Which pressure gives NbP (I4_1md) a lattice parameter c of 11.1535 Å, within 0.0100 Å? Runs with PBEsol in Quantum ESPRESSO settle it. Only 0, 2.5, 5 and 7.5 GPa are available as settings for the runs.

The first run, at 0 GPa, gives 11.2873 Å. The value so far is too high. Since pressure usually shortens the lattice parameters, the next setting is 5 GPa, which gives 11.1498 Å. The result is close enough to 11.1535 Å, and the search ends here.